Searching crystals that contain indium for a chosen band gap

Candidates are calculated one after another until one has a band gap of 1.0 eV, within 0.1 eV. The pool holds 10 crystals that contain indium. The method is vdW-DF-cx in SIESTA. The structures used here come from an earlier relaxation with PBEsol. The candidates and their known mean atomic masses are listed below.

```
candidate           mean atomic mass (u)
Mn2GaInNi4 (R-3m)                   66.1
YSc4InN6 (Cm)                       39.0
AlIn3Cu4O8 (C2/m)                   47.1
GaInS3 (R32)                        56.1
AlGa2InO6 (R3)                      37.7
InPO4 (P3_121)                      35.0
ScAl4Ga2InO12 (Pm)                  30.0
Sc4GaInN6 (Cm)                      37.4
AlInTe2 (Pnma)                      99.3
ScInN2 (R-3m)                       46.9
```

The choice of candidate follows a rule for crystals that contain indium. In earlier results, a higher mean atomic mass mostly came with a smaller band gap. The search starts with YSc4InN6. The result is 0.5 eV. The target is higher. Hence ScAl4Ga2InO12 is tried, whose mean atomic mass is lower at 30.0 u. Its value is 2.9 eV. If the last two results are joined by a straight line, the target corresponds to a mean atomic mass of roughly 37.1 u. Among those not yet calculated, Sc4GaInN6 (37.4 u) is nearest, and the result is 1.0 eV. With this result the search is complete after three runs. This crystal is the answer.